# Dependence of the density of HfTaVC3 (P3m1) on biaxial strain in the (0001) plane

Calculations with PET-OMAD-S in UPET 0.3.1 were used to establish at which biaxial strain in the (0001) plane the density of HfTaVC3 (P3m1) comes to 11.46 g/cm³, with a tolerance of 0.01 g/cm³. No settings other than 0, +0.5, +1 and +1.5 % are accessible in the calculations.

The first setting tested was 0 %, giving 11.67 g/cm³. As the result is too high and stretching a crystal usually lowers its density, the search was moved accordingly. With +1 %, 11.53 g/cm³ was obtained.

A linear estimate from the last two results places the target near +1.50 %. The closest available setting is +1.5 %, which gave 11.45 g/cm³. This is within the tolerance of the target, and the search was ended after three runs.